# Finding the pressure that gives ScPbPBr2 (P-6m2) a chosen mean nearest-neighbour distance

We want the pressure that brings the mean nearest-neighbour distance of ScPbPBr2 (P-6m2) to 2.766 Å, to within 0.003 Å. Calculations with r2SCAN+rVV10 in the unnamed code are used to find it. Runs are limited to 0, 1.5, 3 and 4.5 GPa, and no other setting can be chosen.

The search begins with a run at 1.5 GPa, which gives 2.804 Å. The current value is too high. Since pressure usually brings the atoms closer together, the next setting has to lie on the side that corrects this, which is 3 GPa. It gives 2.784 Å. A linear estimate based on the last two runs points to about 4.3 GPa. At 4.5 GPa, the closest setting available, we obtain 2.766 Å. The result is within the tolerance, which ends the search.